Among 8 crystals of space group P-6m2 that contain molybdenum, a crystal with a density of states near the Fermi level of 1.013 states/eV per atom, within 0.020 states/eV per atom, is sought. Candidates are calculated one after the other with WC in GPAW. Prior to these calculations, all structures were relaxed with PBE.

The following table gives the mean atomic mass, already known, for each candidate.

| candidate | mean atomic mass (u) |
|---|---|
| NbMoN2 | 54.22 |
| Ni4WMo3 | 88.31 |
| Ru4WMo3 | 109.50 |
| Co6WMo | 79.17 |
| MnMoN2 | 44.73 |
| TaMoN2 | 76.23 |
| VMoN2 | 43.73 |
| WMoN2 | 76.95 |

Earlier results for crystals of space group P-6m2 that contain molybdenum show that those with a higher mean atomic mass mostly have a higher density of states near the Fermi level. This trend is used to guide the choice of candidates.

A first calculation was made for Co6WMo, giving 0.883 states/eV per atom. To bring the result up, a candidate with a higher mean atomic mass is needed. The next calculation is for Ni4WMo3, with a mean atomic mass of 88.31 u, and gives 1.015 states/eV per atom. The result matches the target, 1.013 states/eV per atom, and this crystal is accepted. The search is completed after two runs.